We run VASP 6.6.1 with PBE at several values of the biaxial strain in the (0001) plane until the static permittivity of ScInN2 (R-3m) lies within 1.00 of 41.76. We restrict the calculations to the settings -2, -1, 0, +1 and +2 %, since the setup admits no others.

Starting at 0 %, we find 48.69. This is too high, and one run does not show which way to go, so we make a second run at -2 %. It gives 41.07. The result meets the target of 41.76 within the tolerance, so the search stops here. Between the runs, linear interpolation puts the exact value of 41.76 near -1.82 %.